Among 12 crystals that contain tellurium, one is sought whose formation energy equals -0.36 eV/atom to within 0.01 eV/atom. Candidates are calculated one by one with PBE+D3(BJ) in SIESTA 5.4.2. The candidates and their known mean atomic masses are listed here.

| candidate | mean atomic mass (u) |
|---|---|
| Bi2TeSeS (R3m) | 131 |
| CdHgTeSe (R3m) | 130 |
| MgZn3Te4 (Pmm2) | 91 |
| Ga2TeSe (P-6m2) | 87 |
| Sb2Te3 (Pnma) | 125 |
| Hg4Te3Se (P-43m) | 158 |
| Bi3AsTe3Se3 (R3m) | 132 |
| GaTe (C2/m) | 99 |
| Ga4Te2SeS (P3m1) | 81 |
| InSb3Te4Se2 (Cm) | 115 |
| In2Te5 (Cmc2_1) | 124 |
| GaInTeSe (R3m) | 98 |

The choice is guided by earlier results for crystals that contain tellurium. In these, a higher mean atomic mass mostly accompanies a higher formation energy.

1. Starting with Ga2TeSe, the result is -0.43 eV/atom.
2. The result falls short of the target. The next candidate should have a higher mean atomic mass, and GaTe, at 99 u, is chosen. It yields -0.32 eV/atom.
3. By a linear estimate from the last two results, the target corresponds to a mean atomic mass near 95 u. GaInTeSe, with 98 u, is the closest remaining candidate and gives -0.36 eV/atom.

This is the crystal sought. The search ends after three runs.